## Finding the biaxial strain in the (100) plane that gives Na2Si2Se5 (Cmcm) a target band gap

At which biaxial strain in the (100) plane does the band gap of Na2Si2Se5 (Cmcm) reach 2.401 eV, within 0.008 eV? We answer this with PBEsol calculations in VASP 6.6.1. We can only run the calculation at the following settings: -2.25, -1.5, -0.75 and 0 %.

We begin with 0 %, which gives 2.428 eV. With the first run at one end of the range giving too high a value, the search can only continue toward the other end. The next step is −0.75 %, which yields 2.398 eV. This matches the target of 2.401 eV within the tolerance, so the search stops after two runs.